### Screening sheets that contain nitrogen for a set value of electron affinity

The search concerns 8 sheets that contain nitrogen. The aim is to find one with an electron affinity of 4.05 eV ± 0.05 eV, calculating the candidates one at a time with HSE06@PBE in GPAW. The structures used here are those obtained by relaxation with rev-vdW-DF2. Earlier calculations give the band gap for every candidate. The values are as follows.

```
candidate	form	band gap (eV)
MoSiH4N2	single layer	3.066
AsN	3 layers	2.311
Ge2IN	single layer	1.364
Ge2NCl	2 layers	1.346
BN	single layer	5.652
InB2N3	3 layers	3.224
Ge2BrN	2 layers	1.350
LiH2NO3	single layer	4.458
```

Among sheets that contain nitrogen, a larger band gap has mostly gone with a smaller electron affinity in earlier results. The choice of candidates follows this.

The search starts with MoSiH4N2, which gives 3.94 eV. This is too low, so a crystal with a smaller band gap is next: AsN, with 2.311 eV. It gives 3.15 eV. The result for AsN moved away from the target, against the rule of thumb. The band gap is evidently not all that counts. The search continues. Since the value is too low, the search moves to a smaller band gap. Ge2NCl, with 1.346 eV, gives 4.38 eV. A linear estimate places the target at a band gap of about 1.605 eV. Among those not yet calculated, Ge2IN comes closest with 1.364 eV. It yields 4.07 eV. This crystal is the one sought, and the search ends.